### Which of the crystals of space group P3m1 that contain nitrogen meets a target formation energy

This search looks for a formation energy of -0.587 eV/atom, within 0.050 eV/atom, among 10 crystals of space group P3m1 that contain nitrogen, calculating one candidate at a time with PBEsol in Quantum ESPRESSO.

Earlier calculations give the volume per atom of each candidate:

| candidate | volume per atom (Å³) |
|---|---|
| Ga4InBN6 | 11.12 |
| TaMoN | 12.63 |
| HfWN2 | 12.90 |
| AlAs2P2N | 19.53 |
| AlAsN2 | 13.67 |
| Zr2NbCN2 | 11.58 |
| Ta2Nb2CN3 | 10.84 |
| Cd2SiGeN4 | 12.71 |
| In2BN3 | 12.17 |
| In3Sb2N | 27.45 |

Earlier results for crystals of space group P3m1 that contain nitrogen show that a larger volume per atom mostly goes with a higher formation energy. This guides the choice.

The first run, on Cd2SiGeN4, yields 0.012 eV/atom. The value exceeds the target, which points to a smaller volume per atom. Ta2Nb2CN3, with 10.84 Å³, gives -1.017 eV/atom. Drawing a straight line through the two latest points gives a volume per atom near 11.62 Å³, so Zr2NbCN2 (11.58 Å³) is next. It gives -1.477 eV/atom. For Zr2NbCN2, the result moved away from the target. The volume per atom is only a rough guide, and another candidate comes next. A larger volume per atom should raise the result, so TaMoN (12.63 Å³) follows and gives -0.599 eV/atom. The target is met by TaMoN, at -0.599 eV/atom, after four runs.